## Searching among films with (100) faces for a given ionisation energy

We now seek, among 8 films with (100) faces, a crystal with an ionisation energy of 6.79 eV, allowing 0.06 eV. The ionisation energy is obtained with PBEsol in GPAW with local orbitals for one candidate after another. Before these calculations were made, the structures were relaxed with r2SCAN, a different method.

Earlier calculations give the band gap of every candidate. These values are collected in the following table.

<table>
<tr><th>candidate</th><th>crystal structure</th><th>film</th><th>band gap (eV)</th></tr>
<tr><td>SiO2(100)</td><td>I4_1/amd</td><td>5.3 Å</td><td>4.1</td></tr>
<tr><td>Cd3SeS2(100)</td><td>Imm2</td><td>8.4 Å</td><td>1.6</td></tr>
<tr><td>In3As2P(100)</td><td>I-4m2</td><td>8.5 Å</td><td>1.0</td></tr>
<tr><td>Cd2SeS(100)</td><td>Pmn2_1</td><td>4.2 Å</td><td>2.2</td></tr>
<tr><td>ZrHfS4(100)</td><td>I-4m2</td><td>10.1 Å</td><td>0.8</td></tr>
<tr><td>SiGe(100)</td><td>Ama2</td><td>5.9 Å, H-capped</td><td>1.5</td></tr>
<tr><td>ScTaO4(100)</td><td>I-4m2</td><td>5.9 Å</td><td>2.1</td></tr>
<tr><td>Sc2GeTe4(100)</td><td>I-4m2</td><td>8.7 Å</td><td>0.6</td></tr>
</table>

In earlier results for films with (100) faces, the crystals whose band gap is larger mostly have an ionisation energy that is higher. This trend guides the choice.

The first candidate is Cd3SeS2(100), whose ionisation energy comes out as 5.97 eV. This is too low, so the next candidate should have a larger band gap: Cd2SeS(100), with a band gap of 2.2 eV. It gives 5.90 eV. Against expectation, Cd2SeS(100) ends up further from the target. The band gap is a guide, not a law, and the search continues. Since the value is too low, the next candidate is SiO2(100), with a larger band gap of 4.1 eV. Its result is 6.76 eV. The result meets the target of 6.79 eV within the tolerance, and this crystal is the one sought.